# Finding the biaxial strain in the (11-20) plane that gives NbB2 (P6/mmm) a target Drude plasma energy

The goal is the biaxial strain in the (11-20) plane that brings the Drude plasma energy of NbB2 (P6/mmm) to 8.457 eV, within 0.020 eV. We calculate with PBEsol in Quantum ESPRESSO. For this question, the data set offers runs at -1, 0, +1 and +2 % and nowhere else.

At −1 %, the first calculation yields 8.593 eV. A value that is too high at the outermost setting leaves only one direction open. The search therefore tries +1 % next and obtains 8.401 eV. Drawing a straight line through the last two results, we expect the target at about +0.4 %. The run at 0 %, the nearest option, yields 8.503 eV. The search ends without a match. The target of 8.457 eV lies between the results for the neighbouring settings 0 % and +1 %, yet both miss the tolerance. Of the two, 0 % comes closest with 8.503 eV. Linear interpolation puts the target at roughly +0.5 %.